Among 16 films with (111) faces, the crystal with a work function of 3.079 eV, within 0.060 eV, was searched for by calculating candidates individually with PBEsol in the unnamed plane-wave code.

Earlier calculations provide the mean nearest-neighbour distance of each candidate. These are collected in the following table.

| candidate | crystal structure | film | mean nearest-neighbour distance (Å) |
|---|---|---|---|
| ScAl3(111) | Cu3Au type | 7.1 Å | 2.8316 |
| Ti3Ag(111) | Cu3Au type | 4.7 Å | 2.7291 |
| MnBe3(111) | Cu3Au type | 5.6 Å | 2.1950 |
| Ag2Mo9(111) | – | 10 Å, Ag at the surface | 2.6241 |
| Ni2CuSi3(111) | – | 12 Å, Cu at the surface | 2.2529 |
| Al2Ag3(111) | – | 12 Å, Al at the surface | 2.8124 |
| Ac3La(111) | – | 9 Å, Ac at the surface | 3.7314 |
| Al2Au(111) | antifluorite | 10.4 Å | 2.5663 |
| AuSn2(111) | fluorite | 3.9 Å | 2.8655 |
| GaFe3(111) | Cu3Au type | 8.3 Å | 2.4787 |
| NbCd3(111) | Cu3Au type | 12.2 Å | 2.9371 |
| CoSi2(111) | fluorite | 15.3 Å | 2.2875 |
| TmMg3(111) | Cu3Au type | 5.4 Å | 3.2092 |
| Nb5Zn6Cd9(111) | – | 12 Å, Zn at the surface | 2.8363 |
| FeNi3(111) | – | 8 Å, Ni at the surface | 2.4137 |
| NbMnPt6(111) | – | 9 Å, Nb at the surface | 2.6792 |

The selection relied on a trend seen in earlier results for films with (111) faces, in which a larger mean nearest-neighbour distance usually accompanies a smaller work function.

We began with TmMg3(111), for which the work function was calculated to be 3.556 eV.

The result lies above the target. The next candidate, Ac3La(111), has a larger mean nearest-neighbour distance (3.7314 Å) and gave 3.084 eV.

This crystal thus satisfies the target of 3.079 eV and concludes the search.